At what biaxial strain in the (001) plane does the in-plane stress of MgZn3O4 (Pmm2) come to -0.48 GPa, within 0.09 GPa? This is settled by calculations with SIESTA using BLYP+D3. It should be kept in mind that the available settings are limited to -1.5, -0.75, +0.75 and +1.5 %.

At +1.5 %, the initial calculation yields 0.76 GPa. The result so far was too high, and since more stretching needs more tensile stress, the next run used -0.75 %, which gave -0.44 GPa. This value is within the tolerance of the target, so no further runs were needed, and the search was complete after two runs.